Here the question is at what share of Rh replaced by Al the Debye temperature of ScRh3 (Cu3Au type) comes to 431 K within 9 K, and it is answered by PET-OMAD-S calculations run in UPET 0.3.1. Only the settings 0, 33.3, 83.3 and 100 % were accessible in the calculations.

At 100 %, the initial value is 574 K. At the outermost setting the value already exceeded the target, which leaves settings on one side only. Of these, 83.3 % is run next, with a result of 532 K. Joining the last two runs by a straight line gives an estimate of about 43 %, and the closest setting that can be used, 33.3 %, gives 426 K. The result meets the target of 431 K within the tolerance, which ends the search.